Selecting from crystals that contain mercury a crystal of given mean nearest-neighbour distance

The task is to find one of 12 crystals that contain mercury whose mean nearest-neighbour distance is 2.03 Å, within 0.03 Å. The mean nearest-neighbour distance is obtained from calculations with SevenNet-0 in SevenNet, made for a single candidate at a time.

What is known in advance is the mean atomic mass of each candidate, set out below.

```
candidate,structure,mean atomic mass (u)
Hg4Se3S,Pm,133.9
Cs2HgPdI5Cl,Fmm2,124.3
TiHgO3,R-3c,59.3
Zn3HgSe4,P3m1,89.1
Na2HgS2,I4/mmm,62.1
Cd2HgS3,Imm2,86.9
HgSnTeSe,Ima2,131.5
HgZnTe2,P3m1,130.3
MgHgO2,R-3m,64.2
Ag3Hg3P2,Pmmm,123.4
CuAgHgSnSe4,Aem2,100.8
MgCd4HgS6,Cm,72.2
```

Earlier results for crystals that contain mercury show that those with a higher mean atomic mass mostly have a larger mean nearest-neighbour distance as well, and this guides the choice among the candidates.

A first calculation, for Zn3HgSe4, gives 2.51 Å. To bring the result down, a crystal with a lower mean atomic mass is chosen, namely TiHgO3 at 59.3 u, and it yields 2.06 Å. The search is complete with TiHgO3, whose value of 2.06 Å is close enough to 2.03 Å.